Selecting a crystal with a prescribed effective hole mass from crystals that contain gallium

To find an effective hole mass of 0.19 mₑ within 0.01 mₑ among 11 crystals that contain gallium, the candidates are calculated one by one with r2SCAN+D3(BJ) in GPAW. The following table reports the minimum direct gap of each candidate from earlier calculations.

```
candidate        minimum direct gap (eV)
Ga7InSe8 (P3m1)                     1.28
GaIn3S4 (Cm)                        1.28
Ga2TeSe (P-3m1)                     0.98
GaInS2 (P-6m2)                      1.53
GaIn3S4 (P3m1)                      1.27
Ga8Se7S (Pm)                        1.48
GaSe (P-6m2)                        1.45
Ga2BAs2P (Imm2)                     0.90
GaSe (P6_3/mmc)                     1.49
Ga4TeSe3 (Cm)                       1.16
Ga4As3P (Cm)                        1.24
```

Within crystals that contain gallium, earlier results link a larger minimum direct gap to a larger effective hole mass in most cases. The candidates are chosen accordingly.

The first candidate is GaSe (P6_3/mmc), with an effective hole mass of 0.31 mₑ.

Because the result is too high, Ga4TeSe3 is calculated next. Its minimum direct gap of 1.16 eV is smaller, and it yields 0.30 mₑ.

The result lies above the target. The search therefore moves to Ga2BAs2P, whose minimum direct gap is smaller at 0.90 eV, and obtains 0.19 mₑ.

Ga2BAs2P meets the target with 0.19 mₑ, after three runs.